Among 11 crystals of space group I-4, we searched for one with a minimum direct gap of 2.321 eV, within 0.100 eV, calculating the minimum direct gap with optB88-vdW in VASP 6.6.1 for one candidate at a time. The calculations were carried out on structures relaxed with r2SCAN. The previously known mean atomic mass of the candidates is tabulated below.

```json
[
  {"candidate": "Na2GaInS4", "mean atomic mass (u)": 44.8},
  {"candidate": "AlAgSnTe4", "mean atomic mass (u)": 109.1},
  {"candidate": "CuAg2PS4", "mean atomic mass (u)": 54.8},
  {"candidate": "Li2CuPS4", "mean atomic mass (u)": 29.6},
  {"candidate": "Ga2HgTe4", "mean atomic mass (u)": 121.5},
  {"candidate": "Ga2HgS4", "mean atomic mass (u)": 66.9},
  {"candidate": "LiH2N", "mean atomic mass (u)": 5.7},
  {"candidate": "Na2CuPS4", "mean atomic mass (u)": 33.6},
  {"candidate": "AlPO4", "mean atomic mass (u)": 20.3},
  {"candidate": "Li2GaInS4", "mean atomic mass (u)": 40.8},
  {"candidate": "K2GaInS4", "mean atomic mass (u)": 48.9}
]
```

For crystals of space group I-4, earlier results indicated that the minimum direct gap was mostly smaller when the mean atomic mass was higher. The choice of candidates followed this trend.

The calculation for Ga2HgTe4, the first candidate, yielded 0.660 eV.

The result fell short of the target, so a candidate with a lower mean atomic mass was calculated next. For Ga2HgS4, with 66.9 u, the result was 1.578 eV.

A linear estimate based on the last two results gave a mean atomic mass of about 22.7 u. The candidate AlPO4, with 20.3 u, was closest and resulted in 5.734 eV.

The last two results, joined by a straight line, pointed to a mean atomic mass of about 58.6 u. Among those left, CuAg2PS4 was closest at 54.8 u, and it gave 1.209 eV.

A straight line through the last two results placed the target at a mean atomic mass of about 46.3 u. Of the remaining candidates, Na2GaInS4 came closest, with 44.8 u, and gave 2.232 eV.

This crystal was therefore identified as the one sought, and the search ended after five runs.